## A wanted elastic constant C11 among crystals that contain mercury: search notes

Target: an elastic constant C11 of 123.3 GPa (tolerance 2.0 GPa) among 15 crystals that contain mercury. I run LDA in SIESTA 5.4.2 on one candidate after another. I collect the volume per atom of each candidate from earlier calculations in the table below.

| candidate | structure | volume per atom (Å³) |
|---|---|---|
| Hg3SeS2 | P3m1 | 25.96 |
| ZnHgS2 | P6_3mc | 21.95 |
| HgCdSe2 | P4/mmm | 22.32 |
| HgS | wurtzite | 24.23 |
| ZnCdHgSe3 | P3m1 | 25.38 |
| HgSe | zinc blende | 28.35 |
| MgHgS2 | R3m | 23.52 |
| MgCdHgSe3 | P3m1 | 27.18 |
| Hg6TeS5 | P31m | 26.19 |
| ZnCdHgTe3 | P3m1 | 30.72 |
| HgTe | zinc blende | 33.69 |
| MgHg2AsP | P3m1 | 20.65 |
| MgHg2S3 | P3m1 | 24.19 |
| HgSe | rock salt | 22.20 |
| MgCdHgS3 | P3m1 | 23.73 |

Among crystals that contain mercury, a larger volume per atom has mostly gone with a lower elastic constant C11 in earlier results, so I let the volume per atom guide my choice. The first crystal I calculate is HgSe (rock salt), with an elastic constant C11 of 162.4 GPa. Since the value is too high, I pick HgSe (zinc blende), whose volume per atom is larger at 28.35 Å³. Result: 66.0 GPa. Drawing a straight line through the last two points, I expect the target near a volume per atom of 24.69 Å³. I take HgS (24.23 Å³) and get 115.2 GPa. The linear estimate from the last two results is a volume per atom of roughly 23.55 Å³. The closest remaining candidate is MgHgS2, at 23.52 Å³. Result: 93.1 GPa. The result for MgHgS2 moved away from the target, against the rule of thumb, so volume per atom is not all that counts. I carry on. Since the value is too low, I pick HgCdSe2, whose volume per atom is smaller at 22.32 Å³. Result: 124.3 GPa. It matches 123.3 GPa within the tolerance, so this is the crystal I wanted.